### Screening crystals of space group P3m1 that contain carbon for a target elastic constant C13

Among 14 crystals of space group P3m1 that contain carbon, one with an elastic constant C13 of 53.18 GPa to within 5.00 GPa is sought. Candidates are calculated one after another, using PET-OMat-S in UPET 0.3.1.

The table below lists the formation energy of each candidate, taken from earlier calculations.

```
candidate    formation energy (eV/atom)
TiVCN                           −0.7813
ZrSi2SnC2                        0.2759
Ta3VC2                          −0.5704
ZrNb3C2N2                       −0.9101
MgAl2GeC                         0.1331
Ti3Ta3Si2C4                     −0.7644
Si2SnC3                          0.2251
TiTa2WC2N2                      −0.5894
TiTaNb2C2                       −0.5713
VGaSiC                           0.5137
CrFeCN                           0.0289
Ti2VSiC4                        −0.0800
Si12SnC3                         0.2844
Si3Ge2PbC2                       0.5964
```

Within crystals of space group P3m1 that contain carbon, earlier results associate a higher formation energy mostly with a lower elastic constant C13, which guides the choice. Starting with Ti3Ta3Si2C4, the calculated elastic constant C13 is 144.88 GPa. This is above the target, so a crystal with a higher formation energy is taken next: MgAl2GeC, with a formation energy of 0.1331 eV/atom. It gives 55.13 GPa. This lies within the tolerance, which identifies this crystal as the one sought.